For GaAlSb2 (P3m1), which biaxial strain in the (11-20) plane brings the mean nearest-neighbour distance to 2.6616 Å, give or take 0.0020 Å? We find out by running PBEsol in VASP. Keep in mind that the runs are limited to -1, 0, +1 and +2 %.

A first run at +2 % comes out at 2.6714 Å. So far the result is too high. We know that stretching a crystal usually moves its atoms apart. That points us to +1 %, and this run gives 2.6628 Å. That meets the target, so we stop after two runs.